In this example we want to find the thickness of a film with (110) faces at which the ionisation energy of BP (zinc blende) comes to 5.942 eV, within 0.010 eV. We answer this with calculations using HSE06 in VASP. Before these calculations, the crystal structures had already been relaxed with a different method, PBEsol. Only 6.4, 9.6, 12.8 and 16 Å are available as settings for the runs, and any answer must be chosen from among them.

To get started, we calculate at 6.4 Å and obtain 6.252 eV. Since the first run sat at the edge of the available settings and its value was too high, all remaining candidates lie on one side. Of these, 9.6 Å comes next, and it gives 6.051 eV. The value moved toward the target without reaching it, so we take a further step to 16 Å. The result is 5.941 eV. That result is close enough to the target, 5.942 eV, and the search ends after three runs.